At which pressure does AlFeBi2O6 (P4/mmm) reach a mean nearest-neighbour distance of 2.038 Å, to within 0.001 Å? This is settled by SevenNet-l3i5 calculations run in SevenNet 0.13.0. Only 0, 1.5, 3, 4.5 and 6 GPa are available as settings for the runs.

The search starts at 0 GPa, which gives 2.057 Å. With the value too high and the fact that pressure usually brings the atoms closer together, 3 GPa is the next setting to run. It yields 2.046 Å. Fitting a straight line to the last pair of runs points to about 5.2 GPa. At 4.5 GPa, the nearest setting on offer, the result is 2.041 Å. Drawing a straight line through the two latest results puts the target at about 5.4 GPa, so 6 GPa is used as the nearest available setting. Result: 2.036 Å. No setting meets the tolerance. 4.5 GPa and 6 GPa are neighbours and bracket 2.038 Å, yet both miss. The nearer one is 6 GPa, with 2.036 Å. Linear interpolation puts the target at roughly 5.4 GPa.